Among 10 crystals that contain germanium, the aim is one with a band gap of 2.74 eV, give or take 0.10 eV. The band gap is calculated with HSE06 in VASP for one candidate after another. The atoms sit where a prior relaxation with rev-vdW-DF2 placed them.

For every candidate, the mean atomic mass is known in advance, as follows.

| candidate | structure | mean atomic mass (u) |
|---|---|---|
| GeC | P6_3/mmc | 42.3 |
| Ge2Bi3SbTe8 | Cm | 136.8 |
| GeBiSbTe4 | C2/m | 130.5 |
| GeO | Cmc2_1 | 44.3 |
| GeSe | NiAs type | 75.8 |
| Y2Ge2O5 | P-3m1 | 44.8 |
| GeF2 | P2_12_12_1 | 36.9 |
| Ge3SnSe4 | Pm | 81.6 |
| GeSn2Se3S3 | P3m1 | 71.5 |
| SiGe2C | P-6m2 | 46.3 |

Guided by earlier results for crystals that contain germanium, the search relies on the finding that those with a higher mean atomic mass mostly show a smaller band gap.

First up is Ge2Bi3SbTe8, with a result of 0.56 eV. Below the target, then. Next in line is Ge3SnSe4, chosen for its lower mean atomic mass of 81.6 u, and it gives 1.09 eV. To bring the value up, a crystal with a lower mean atomic mass is chosen: GeO, at 44.3 u. It gives 2.75 eV. That matches the target of 2.74 eV, so this crystal is the one sought.